Screening crystals of space group I4_1/amd for a target effective hole mass

The question is which of 10 crystals of space group I4_1/amd has an effective hole mass of 4.193 mₑ, within 0.070 mₑ. The effective hole mass is calculated one candidate at a time with r2SCAN in VASP. The table below gives the minimum direct gap of each candidate, taken from earlier calculations.

| candidate | minimum direct gap (eV) |
|---|---|
| YVO4 | 3.3 |
| BiVO4 | 2.8 |
| BaAg2O2 | 2.2 |
| YInN2 | 1.8 |
| SrAg2O2 | 1.8 |
| LiInO2 | 3.2 |
| ScPO4 | 5.4 |
| CaAg2O2 | 1.6 |
| LuVS4 | 0.9 |
| AuBr | 2.4 |

Earlier results indicate a rule for crystals of space group I4_1/amd. Those with a larger minimum direct gap mostly show a larger effective hole mass. The search relies on this rule.

The calculation for YInN2 comes first. It yields 0.634 mₑ. The target is higher than this result. A candidate with a larger minimum direct gap is therefore chosen. YVO4, at 3.3 eV, gives 4.209 mₑ. The search stops at YVO4. Its value of 4.209 mₑ lies close enough to 4.193 mₑ.